## Controlling the volume per atom of Ta3Nb2VAs3P3 (C2) with the strain along [001] under uniaxial stress: a worked exercise

We want the strain along [001] under uniaxial stress at which Ta3Nb2VAs3P3 (C2) has a volume per atom of 16.88 Å³. A deviation of up to 0.02 Å³ is acceptable. The calculations use PET-OMat-S in UPET 0.3.1. Only the settings 0, +1.5, +3 and +4.5 % are available for the calculations.

The first run is at +1.5 %. It gives 16.65 Å³. We have a value that is too low. It is known that stretching a crystal usually gives it more volume. That points the search toward +3 %. With +3 % we obtain 16.77 Å³. We draw a straight line through the last two results. It meets the target near +4.4 %. We run at +4.5 %, the closest setting, and get 16.89 Å³. This lies within the tolerance, so we are done.